The target was a Debye temperature of 696.43 K, within 20.00 K. The candidates were 13 crystals that contain aluminium. I calculated one at a time, with PET-OMat-S in UPET. Earlier calculations give the mean nearest-neighbour distance for each candidate:

<table>
<tr><th>candidate</th><th>mean nearest-neighbour distance (Å)</th></tr>
<tr><td>VAlCoCu (P4mm)</td><td>2.495</td></tr>
<tr><td>Al3Fe2Ni3 (Amm2)</td><td>2.454</td></tr>
<tr><td>AlCo2Mo (Cmmm)</td><td>2.556</td></tr>
<tr><td>Al2CoCu (R3m)</td><td>2.494</td></tr>
<tr><td>Al4SbAs3 (Amm2)</td><td>2.510</td></tr>
<tr><td>Al4In2BiAs4P (P3m1)</td><td>2.522</td></tr>
<tr><td>LaAlInAu3 (P2/m)</td><td>2.842</td></tr>
<tr><td>Al2In4Sb3N3 (P3m1)</td><td>2.339</td></tr>
<tr><td>Al8Ni5Cu2Ru (Cmmm)</td><td>2.514</td></tr>
<tr><td>Al6PN5 (P3m1)</td><td>1.940</td></tr>
<tr><td>AlGa2N3 (P3m1)</td><td>1.933</td></tr>
<tr><td>Cr2AlGaO6 (R3)</td><td>1.934</td></tr>
<tr><td>AlCoCu (Imma)</td><td>2.487</td></tr>
</table>

Among crystals that contain aluminium, a larger mean nearest-neighbour distance mostly goes with a lower Debye temperature. That guides the choice here.

First up was Al4In2BiAs4P. The result was 269.56 K. That falls short. A crystal with a smaller mean nearest-neighbour distance should help, so I ran AlGa2N3, whose mean nearest-neighbour distance is 1.933 Å. It gave 692.18 K. That matches 696.43 K within the tolerance. This is the one. It took two runs.